At which strain along [100] under uniaxial stress does the uniaxial stress of ZrHf2TiO8 (I-42m) reach -1.624 GPa, within 0.300 GPa? This is determined by calculations with PBE in VASP. No settings other than -1.6, -0.8, +0.8 and +1.6 % were considered in the calculations.

The value obtained in the first run, at -1.6 %, is -3.556 GPa. The next run used +0.8 %, which gave 1.543 GPa. This setting was chosen on the side indicated by physics, since more stretching needs more tensile stress and the preceding value was too low. A straight line through the last two runs reaches the target at about -0.69 %. The nearest available setting is -0.8 %, which gives -1.627 GPa. The deviation from the target is within the tolerance. The search was therefore closed.